Calculations with PBE (unnamed code) were used to establish which pressure brings the volume per atom of GaGeBiSe4 (I-4m2) to 24.9 Å³, with a tolerance of 0.1 Å³. At 0, 1, 2, 3 and 4 GPa, and at no other setting, runs could be performed.

The search begins at 2 GPa, where the result is 24.5 Å³. The value obtained so far is too low. Since pressure lowers the volume per atom, the next run uses 1 GPa, which gives 24.9 Å³. This lies within the tolerance, so the search ends here.